At what pressure does the change in volume per atom of In7Au4Sb (Amm2) come to -2.5 %, within 0.2 %? I answered this with PBEsol calculations in VASP. Only a fixed set of settings was available for the calculations, namely 1, 2, 3 and 4 GPa, so the answer has to be one of these.

The first run, at 4 GPa, gives -4.7 %. The first run used the setting at one end of the available range, and the value it gave was too low. This meant that only the settings on one side of it were left to try, so the next run used 3 GPa, which gave -3.7 %. A linear estimate based on the last two runs gives about 1.8 GPa. The nearest available setting is 2 GPa, and there the result is -2.5 %. Since this is within the tolerance, the search stopped at this point, having taken three runs.

A summary of each run, in the sequence in which they were made, is given in the table below.

```json
[
  {"pressure (GPa)": 4, "change in volume (%)": -4.7},
  {"pressure (GPa)": 3, "change in volume (%)": -3.7},
  {"pressure (GPa)": 2, "change in volume (%)": -2.5}
]
```